## Finding the biaxial strain in the (010) plane that gives SiGeN2O (P2_1) a chosen strain normal to the plane

This page records a search for the biaxial strain in the (010) plane at which the strain normal to the plane of SiGeN2O (P2_1) comes to 0.20 %, with a tolerance of 0.04 %. All runs use MACE-MPA-0 in MACE. We can run calculations at -1.5, -0.75, +0.75 and +1.5 % and at no other settings.

Starting at +1.5 %, the result is −0.47 %. The value so far is too low. Since a crystal that is stretched in a plane usually gets thinner across it, the next run moves to +0.75 %, which gives −0.23 %. A straight line through the last two runs reaches the target at about −0.59 %. The nearest available setting is −0.75 %, which gives 0.21 %. That is within the tolerance, and the search is complete.